The runs below search for the biaxial strain in the (111) plane that gives InAs (rock salt) a volume per atom of 23.38 Å³, allowing 0.03 Å³ either way. They were done with r2SCAN in VASP. The settings covered by the runs are -0.8, 0, +0.8 and +1.6 %. No other settings can be checked with this data.

The first run, at -0.8 %, gives 22.78 Å³.
Because stretching a crystal usually gives it more volume, a value that is too low tells us which side to search next. The next setting is 0 %, with a result of 23.00 Å³.
A straight line through the last two runs reaches the target at about +1.38 %. The nearest available setting is +1.6 %, which gives 23.37 Å³.
Since this falls within the tolerance, the search is complete.